Strain along [001] under uniaxial stress and the mean nearest-neighbour distance of VWN2 (Amm2)

Calculations with PBEsol in GPAW 26.7.0 are used to identify the strain along [001] under uniaxial stress that brings the mean nearest-neighbour distance of VWN2 (Amm2) to 2.0971 Å, within 0.0010 Å. Only the settings -1.5, 0, +1.5 and +3 % are accessible to calculation.

A first calculation is carried out at -1.5 % and returns 2.0862 Å. The result so far is too low. The relation that stretching a crystal usually moves its atoms apart determines the side on which the search continues, and the calculation at 0 % yields 2.0974 Å. The target is thereby reached within the tolerance, and the search closes after two runs.